Which of 16 rhenium-doped crystals has a substitution energy of 5.8 eV, within 0.3 eV? We calculate the substitution energy with HSE06 in the unnamed code, one candidate after another. The table below collects the distance to the site's neighbours of every candidate from earlier calculations.

| candidate | crystal structure | defect | mean distance to neighbours (Å) |
|---|---|---|---|
| SiC | P6_3mc | Re-doped, cell of 32 atoms | 1.990 |
| Cu2ZnSnSe4 | I-42m | Re-doped, cell of 40 atoms | 2.386 |
| SrTiO3 | I4/mcm | Re-doped, cell of 40 atoms | 1.984 |
| AlRu | CsCl type | Re-doped, cell of 32 atoms | 2.552 |
| MnAl12 | Im-3 | Re-doped, cell of 52 atoms | 2.697 |
| MoN | P6_3mc | Re-doped, cell of 32 atoms | 2.149 |
| Nb3Mo13 | Pm-3m | Re-doped, cell of 32 atoms | 2.720 |
| PtSi | Pnma | Re-doped, cell of 32 atoms | 2.638 |
| W2B | I4/mcm | Re-doped, cell of 24 atoms | 2.746 |
| Pd | fcc | Re-doped, cell of 27 atoms | 2.698 |
| SnS2 | Fd-3m | Re-doped, cell of 24 atoms | 2.426 |
| ZrO2 | P4_2/nmc | Re-doped, cell of 48 atoms | 1.990 |
| GeTe | R3m | Re-doped, cell of 54 atoms | 2.775 |
| Ta3N5 | Cmcm | Re-doped, cell of 48 atoms | 2.065 |
| HfN | rock salt | Re-doped, cell of 32 atoms | 2.275 |
| SiO2 | P4_2/mnm | Re-doped, cell of 48 atoms | 1.939 |

Earlier results for rhenium-doped crystals show that those with a larger distance to the site's neighbours mostly have a lower substitution energy. This guides the choice of candidates.

Our first calculation, for Re-doped Ta3N5, gives a substitution energy of 4.5 eV. The result is too low. A smaller distance to the site's neighbours points to Re-doped SiO2, with 1.939 Å, and the calculation gives 6.4 eV. The last two results, joined by a straight line, point to a distance to the site's neighbours of about 1.979 Å. Among the candidates left, Re-doped SrTiO3 with 1.984 Å is nearest, and its result is 5.6 eV. The value lies within the tolerance, so this is the crystal in question and no further candidates need checking.